### A search by effective hole mass among crystals that contain indium

The task is to find, among 8 crystals that contain indium, one with an effective hole mass of 1.52 mₑ, within 0.04 mₑ. Candidates are calculated one by one with PBEsol in the unnamed code. Below is the band gap for each candidate, taken from earlier calculations.

\begin{tabular}{lrr}
\hline
candidate & structure & band gap (eV) \\
\hline
ScIn3C3 & P6\_3/mmc & 0.435 \\
AlInAsP & P3m1 & 0.793 \\
ScInB2O6 & R-3 & 4.098 \\
GaIn5P6 & P3m1 & 0.435 \\
ScAlIn2O6 & C2/m & 1.608 \\
In2Ag2S3O & Pm & 0.554 \\
YIn3C3 & P6\_3/mmc & 0.419 \\
Ga4InP5 & R3m & 1.098 \\
\hline
\end{tabular}

The choice rests on earlier results for crystals that contain indium. In these, the band gap and the effective hole mass mostly rise together.

For Ga4InP5, the first candidate, the calculation gives 0.25 mₑ. The result is below the target. So the next pick is ScInB2O6, with a larger band gap of 4.098 eV. It gives 1.51 mₑ. This crystal matches the target 1.52 mₑ. The search stops after two runs.